Finding the biaxial strain in the (0001) plane at which TaWSiC (R3m) reaches a given density

Our task is to locate the biaxial strain in the (0001) plane that brings the density of TaWSiC (R3m) to 12.59 g/cm³, within 0.02 g/cm³, by means of PET-MAD-S 1.6 calculations in UPET 0.3.1. Runs may be carried out at -2, -1, 0, +1 and +2 %, and at no other settings.

Starting at +1 %, we obtain 12.46 g/cm³. As the value found so far is too low and stretching a crystal usually lowers its density, the search continues with 0 %. The result at this setting is 12.60 g/cm³. This agrees with the target within the tolerance, and the search concludes.